Searching crystals that contain gallium for a wanted volume per atom

Among 9 crystals that contain gallium, the one with a volume per atom of 26.193 Å³ is to be found, to within 0.500 Å³. The candidates are calculated one at a time in UPET 0.3.1 with PET-MAD-S 1.6. Each candidate has a known mean atomic mass, and these values are listed in the following table.

```
candidate,structure,mean atomic mass (u)
RbGaCuAs2,P-4m2,74
AlGaAg2S4,I-42m,55
ScNbGa2Sb2,Amm2,87
ScGa2InN4,P1,44
AlGa4Sb5,I-4,91
YSc8Ga2InN12,C2/m,36
TiGaNi,P-62m,59
Ga2InAsP2,P3m1,65
AgGaS2,Amm2,60
```

For crystals that contain gallium, the mean atomic mass and the volume per atom have mostly risen together in earlier results: a higher mean atomic mass went with a larger volume per atom. The next candidate is chosen on this basis.

1. The first candidate is AlGaAg2S4, for which a volume per atom of 21.313 Å³ is obtained.
2. This result is too low, so a crystal with a higher mean atomic mass is chosen next: RbGaCuAs2, whose mean atomic mass is 74 u. It gives 26.476 Å³.

The target, 26.193 Å³, is met within the tolerance, so the search ends with this crystal after two runs.